**Screening crystals of space group I4/m for a given density**

Which of 9 crystals of space group I4/m has a density of 5.3 g/cm³, within 0.1 g/cm³? We answer this by calculating the density of one candidate after another with PET-OMAD-S in UPET.

Below, each candidate is listed with its known mean atomic mass.

```
candidate  mean atomic mass (u)
Sr2MgWSe6                  85.7
Sr2CaMoO6                  40.7
Ti5Te4                     83.3
Sr2MgMoO6                  39.1
Zr5Te4                    107.4
Nb5As4                     84.9
PbTiO3                     60.6
Ti5S4                      40.8
Ti5Se4                     61.7
```

Earlier results for crystals of space group I4/m show that those with a higher mean atomic mass mostly have a higher density. This guides the choice of candidates.

Sr2MgWSe6 is calculated first and gives a density of 5.8 g/cm³. To lower the result, we select Ti5Te4, with a lower mean atomic mass of 83.3 u. Its value is 6.7 g/cm³. Against the rule of thumb, Ti5Te4 leads away from the target, indicating that the mean atomic mass alone does not decide the result. We continue the search. Since the result exceeds the target, the next candidate has a lower mean atomic mass. This is PbTiO3 (60.6 u), which gives 6.9 g/cm³. Contrary to the rule of thumb, PbTiO3 moved the result away from the target. The mean atomic mass thus does not determine the outcome alone, and the search goes on. Being above the target, the result calls for a lower mean atomic mass. The next candidate, Sr2MgMoO6 at 39.1 u, gives 5.3 g/cm³. This crystal meets the target, and no further candidates are examined.